This search varies the biaxial strain in the (0001) plane for Ta3NbCo8 (R3m). The target net spin moment per atom is 0.188 μB, within 0.003 μB. Each run is a calculation with PBE in VASP. Calculations can be done at -1.5, 0, +1.5 and +3 % and at no other setting.

The first run, at 0 %, gives 0.193 μB. The result lies above the target. A second run at +3 % is needed to find the direction. It gives 0.265 μB. The value moved away from the target. So the next run goes the other way, to −1.5 %. It gives 0.179 μB. No setting meets the tolerance. The neighbouring settings −1.5 % and 0 % give results on either side of 0.188 μB. Neither is close enough. The closest is 0 %, with 0.193 μB. A straight line between the two results reaches 0.188 μB at about −0.5 %.